I want to know at what pressure the band gap of H5C5N3O (P-1) comes to 1.93 eV, within 0.03 eV, and I determine this from r2SCAN+D3(BJ) calculations run in the unnamed plane-wave code. Runs are available only at 0, 2, 4, 6 and 8 GPa.

Starting point: 0 GPa, with a result of 2.52 eV.

The first run was at the end of the setting range, and its value was too high. With only one direction left, I moved to 2 GPa, which gave 2.31 eV.

From the last two runs, a linear estimate points to about 5.6 GPa, so I chose 6 GPa as the nearest available setting. It gives 2.04 eV.

A linear estimate from the last two points puts the target near 7.6 GPa. I ran the closest setting, 8 GPa, and got 1.94 eV.

The result is within tolerance of the target, so no further runs are needed. Total: four runs.